## La2TeS2 (I4/mmm): pressure required for a given mean nearest-neighbour distance

For La2TeS2 (I4/mmm), the mean nearest-neighbour distance is to be brought to 2.92 Å, within 0.01 Å, by choice of pressure. Each run is a calculation with PBEsol in Quantum ESPRESSO. Admissible settings: 0, 2, 4 and 6 GPa. No intermediate values can be computed.

At 0 GPa, the first run yields 2.95 Å. The value so far is too high. Since pressure usually brings the atoms closer together, the next run uses 4 GPa. It gives 2.90 Å. The linear estimate from the last two runs is about 2.4 GPa. The next run is at the nearest setting, 2 GPa, and gives 2.92 Å. The deviation from the target 2.92 Å is within the tolerance. The search ends here.

All runs are summarised below, in the order of execution.

```
pressure (GPa)  mean nearest-neighbour distance (Å)
0                                              2.95
4                                              2.90
2                                              2.92
```